Runs with PBEsol in VASP 6.6.1 were carried out on BaGeO3 (cubic perovskite) to find the pressure that gives a mean nearest-neighbour distance of 2.099 Å, within 0.002 Å. Only the settings 0, 2, 4 and 8 GPa are available for the runs.

A first run was made at 0 GPa, giving 2.117 Å. The value obtained so far is too high. Since pressure usually brings the atoms closer together, the next run is made with 4 GPa, which gives 2.100 Å. The result lies within the tolerance of the target, and no further runs are made. In total, two runs were required.